The question addressed here is which biaxial strain in the (001) plane brings the minimum direct gap of MgMoPb2O6 (I4/m) to 3.542 eV, to within 0.004 eV, and it is answered by a series of HSE06@PBE calculations with GPAW 26.7.0. The crystal structures were taken from an earlier relaxation with PBE. Only the settings -3, -2, -1 and 0 % are admissible in the runs, which means that the search proceeds over these values alone.

Starting at 0 %, we obtain 3.627 eV. With the first run placed at the outermost setting and its result above the target, every remaining candidate lies on one side. The next step is −1 %, and it gives 3.576 eV. A straight line through the last two runs reaches the target at about −1.7 %. The nearest available setting is −2 %, and there the calculation gives 3.551 eV. Since the previous step was in the right direction but too short, we proceed to −3 %, where the result is 3.542 eV. The result therefore agrees with the target of 3.542 eV within the tolerance, and no further runs are needed.